We seek the biaxial strain in the (0001) plane at which In4Te2SeS (P3m1) has an in-plane stress of -1.176 GPa, to within 0.100 GPa, and we use PET-MAD-S 1.6+D3(BJ) in UPET to find it. Our calculations admit no settings other than -1.5, -0.75, +0.75 and +1.5 %.

We start the search at +0.75 %, which gives 0.529 GPa.

So far the value is too high. Given that more stretching needs more tensile stress, the search turns to -1.5 %, where the calculation yields -1.193 GPa. This lies within the tolerance, and the search ends after two runs.